We looked among 12 crystals that contain oxygen for one whose density came to 6.56 g/cm³, within 0.10 g/cm³, calculating one candidate after another with PBE in VASP 6.6.1.

For each candidate, the mean atomic mass was known beforehand:

| candidate | mean atomic mass (u) |
|---|---|
| ZrTiPb2O6 (P4/mmm) | 65 |
| Zn3Cu2O5 (R3m) | 40 |
| GaInCuAgO4 (P3m1) | 52 |
| CaZr2PbO6 (I-42m) | 53 |
| MnCd3O4 (P4/mmm) | 57 |
| KLaCr2O6 (P4/mmm) | 38 |
| ScAl2Ga2In3O12 (R3) | 39 |
| CaV2PbO6 (P4/mmm) | 45 |
| MoTe2O9 (P4/mmm) | 41 |
| Hf2GeSnO8 (Cmm2) | 56 |
| VAg3O4 (C2/c) | 55 |
| HfRuPb2O6 (C2/m) | 79 |

The choice of candidates drew on a pattern seen earlier in crystals that contain oxygen: where the mean atomic mass was higher, the density was mostly higher as well.

The first candidate was ScAl2Ga2In3O12, with a density of 5.89 g/cm³. Too low, and the search moved to a higher mean atomic mass, choosing CaV2PbO6 (45 u), which gave 6.46 g/cm³. This was the crystal in question, since its value lay within the tolerance of the target.